Goal: find the strain along [0001] under uniaxial stress at which Ti4GaBiC2 (P-6m2) has a volume per atom of 15.45 Å³ within 0.01 Å³, using RPBE calculations in GPAW 26.7.0. At settings other than -0.75, 0, +0.75 and +1.5 %, no runs can be done.

At 0 %, the first run gives 15.29 Å³.

Next is +0.75 %, chosen because stretching a crystal usually gives it more volume and the value so far is too low. It gives 15.37 Å³.

Following a straight line through the last two runs leads to about +1.50 %. At +1.5 %, nearest to that, the result is 15.45 Å³.

This falls within the tolerance, so the search for 15.45 Å³ ends with three runs.